I search for the share of Al replaced by Ga that gives Al2TeSe (single layer) a mean nearest-neighbour distance of 2.5010 Å, within 0.0020 Å. The runs use PBEsol in VASP. Keep in mind that the setup allows 0, 25, 50, 75 and 100 % and nothing else.

The first run, at 25 %, gives 2.5303 Å. That is too high, and one run does not tell me which way to go, so I make a second run at 50 %. It gives 2.5105 Å. The value moves toward the target without reaching it, so I go on to 100 % and get 2.4960 Å. Going by a straight line through the last two points, the target lies at about 83 %. So I take 75 %, the nearest setting, which gives 2.5079 Å. Although 2.5010 Å falls between the results for the neighbouring settings 75 % and 100 %, neither of them comes within the tolerance, so the search ends without a match. Of the two, 100 % comes closest with 2.4960 Å, and interpolating linearly between them puts the target near 89 %.

I put all the runs described so far into the following table, in the order I made them.

```
share replaced (%)  mean nearest-neighbour distance (Å)
25                                               2.5303
50                                               2.5105
100                                              2.4960
75                                               2.5079
```